I looked for a crystal among 14 crystals of space group Cmmm whose density is 8.3 g/cm³ to within 0.3 g/cm³, computing one at a time with MACE-MPA-0 in MACE 0.3.16. The mean atomic mass is already known for each candidate:

| candidate | mean atomic mass (u) |
|---|---|
| Ge2Sn3O10 | 44.1 |
| CaMgAl8Co2 | 33.2 |
| Li2CoCl4 | 30.7 |
| Hf2TiVN4 | 64.0 |
| Fe4PdRu | 71.8 |
| La3Al2FeO9 | 44.7 |
| TaNb3C4 | 63.5 |
| Al4Ni3Cu | 43.4 |
| TiAl8Ir3 | 70.0 |
| NbOsO4 | 57.9 |
| HfWN | 125.4 |
| NbWSe4 | 98.8 |
| TaZn2 | 103.9 |
| HfTi3Se8 | 79.5 |

Going by past results for crystals of space group Cmmm, those with a higher mean atomic mass mostly show a higher density, and the candidate is chosen accordingly.

The first candidate is La3Al2FeO9, with a density of 6.5 g/cm³. Fell short. Next, NbOsO4, whose mean atomic mass is higher at 57.9 u, gives 8.3 g/cm³. So this one matches 8.3 g/cm³, and the search ends here.